In this example we wanted to know at which biaxial strain in the (001) plane the minimum direct gap of MgZnF4 (P-42_1m) reached 4.872 eV, within 0.010 eV. We answered this with PBE+D3 calculations in GPAW 26.7.0. As a first step, done beforehand, the crystal structures had been relaxed with PBE. We could only run calculations at 0, +1, +2 and +3 %, so we limited the search to these settings.

As a starting point we chose 0 %. The result was 5.003 eV. We had started at one end of the range, and the result there was already too high. Because no setting lay further out on that side, the search could only continue in the other direction. The next run used +1 % and returned 4.942 eV. A straight line through the last two runs reached the target at about +2.1 %. The nearest setting available was +2 %, which gave 4.875 eV. The value lay within the tolerance, and the search was complete after three runs.